Among 8 films that contain selenium, one with an electron affinity of 3.78 eV (tolerance 0.06 eV) is sought. Each candidate is calculated in turn at the optB88-vdW level in CP2K 2026.2. Values of mean nearest-neighbour distance for each candidate, from earlier calculations, are listed below.

```
candidate,crystal structure,film,mean nearest-neighbour distance (Å)
KVSe2(001),C2/c,7.8 Å,2.557
Y6Sc3Al3Se4O14(11-20),–,"8 Å, Se at the surface",2.053
Hf3Sn3Se4O8(010),–,"7 Å, Se at the surface",2.154
PbSe(001),rock salt,12.4 Å,2.921
ZnCdTeSe(11-20),R3m,6.4 Å,2.561
Sc2GeTe2Se2(100),Imm2,8.5 Å,2.687
Ge5Se2O8(001),–,"9 Å, Se at the surface",1.829
SnPbSe2(11-20),R-3m,8.7 Å,2.853
```

The selection uses a trend from earlier results for films that contain selenium: where the mean nearest-neighbour distance is larger, the electron affinity is mostly smaller. Hf3Sn3Se4O8(010) is calculated first and gives 5.51 eV. Above target. Next is SnPbSe2(11-20), with a larger mean nearest-neighbour distance (2.853 Å). Result: 3.80 eV. This crystal is the one sought, and the search ends.